## Matching a wanted minimum direct gap within crystals of three elements

Task: among 12 crystals of three elements, find one whose minimum direct gap is 1.55 eV, within 0.20 eV. Candidates are computed one after another. We use r2SCANh in VASP 6.6.1. Before these calculations, the structures had been relaxed with PBEsol.

The following table shows the mean atomic mass for each candidate. These values are known in advance.

| candidate | mean atomic mass (u) |
|---|---|
| HfGeO4 (P-42_1m) | 53 |
| HfSi2O6 (C2) | 37 |
| TiSiC2 (R3m) | 25 |
| BaZrO3 (cubic perovskite) | 55 |
| ZrSnO3 (cubic perovskite) | 52 |
| CaWO4 (I4_1/amd) | 48 |
| K6I3N (Fm-3m) | 63 |
| Ga3AlN4 (P3m1) | 37 |
| InCuO2 (P6_3/mmc) | 53 |
| ZrNiSn (half-Heusler) | 90 |
| Sr2ZrO4 (I4/mmm) | 47 |
| HgCdTe2 (P-4m2) | 142 |

The choice rests on earlier results for crystals of three elements. There, a higher mean atomic mass mostly comes with a smaller minimum direct gap.

The search begins with ZrSnO3. It gives 2.70 eV.

The value is too high. We choose BaZrO3, whose mean atomic mass is higher, at 55 u. It returns 4.80 eV.

The value for BaZrO3 moved further from the target. The tendency with mean atomic mass does not hold here. The search proceeds. Since the result is too high, the next candidate should have a higher mean atomic mass. We take ZrNiSn (90 u) and get 1.48 eV.

This matches the target of 1.55 eV. The crystal sought is found after three runs.